### Searching films with (110) faces for a chosen ionisation energy

This entry searches 11 films with (110) faces for an ionisation energy of 5.074 eV. A deviation of 0.060 eV is accepted. Each candidate is calculated in turn with PW91 in SIESTA 5.4.2. The structures used here come from an earlier relaxation with PBE. Earlier calculations give the band gap of each candidate. The table lists these values.

```
candidate	crystal structure	film	band gap (eV)
InBi(110)	zinc blende	9.7 Å	0.23
Ga3SbP2(110)	–	12 Å, Sb at the surface	0.30
Rb2KCrF6(110)	Fm-3m	12.7 Å	2.02
InAs(110)	zinc blende	19.6 Å	0.33
GaSb(110)	zinc blende	17.6 Å	0.42
GaP(110)	–	12 Å, P at the surface	1.20
SiGe(110)	zinc blende	4.0 Å, H-capped	2.26
CsKTe3(110)	Cmc2_1	20.8 Å	0.55
Ga3AsP2(110)	–	12 Å, As at the surface	1.12
AlP(110)	zinc blende	11.7 Å	1.27
Lu2Si2O7(110)	C2/m	15.9 Å	4.19
```

Among films with (110) faces, a larger band gap mostly goes with a higher ionisation energy. This rule comes from earlier results. It is used to pick the next candidate.

1. First, InAs(110) is calculated. It gives 4.780 eV.
2. A result that is too low calls for a larger band gap. The candidate CsKTe3(110) has 0.55 eV. It yields 4.168 eV.
3. The calculation for CsKTe3(110) did not bring the target closer. Clearly the band gap does not decide alone. The search continues. A result that is too low calls for a larger band gap. The candidate Rb2KCrF6(110) has 2.02 eV. It yields 4.035 eV.
4. The result for Rb2KCrF6(110) moved away from the target. This runs against the rule of thumb. So the band gap is not all that counts. The search goes on. A result that is too low calls for a larger band gap. The candidate Lu2Si2O7(110) has 4.19 eV. It yields 6.542 eV.
5. This is above the target. The next candidate should have a smaller band gap. The choice is SiGe(110) (2.26 eV), which gives 5.055 eV.

This crystal meets the target of 5.074 eV. The search ends here.